Tuning the lattice parameter c of MgSnO2 (P4mm) by pressure

The task is to find the pressure for which the lattice parameter c of MgSnO2 (P4mm) equals 4.186 Å, allowing 0.040 Å. Runs are done with PBE+D3(BJ) in Quantum ESPRESSO. Calculations are limited to the settings 0, 2, 4 and 6 GPa.

The first calculation, at 0 GPa, comes out at 4.579 Å. 2 GPa next, because the value is too high and pressure usually shortens the lattice parameters. Result: 4.301 Å. Not there yet, though the trend is right. The run at 6 GPa gives 3.983 Å. Drawing a straight line through the last two points puts the target near 3.4 GPa. The closest setting on offer is 4 GPa. Result: 4.118 Å. The target of 4.186 Å lies between the results of the neighbouring settings 2 GPa and 4 GPa. Both fall outside tolerance, so the search stops here. 4 GPa is the nearer, at 4.118 Å. A straight line between them meets the target at roughly 3.3 GPa.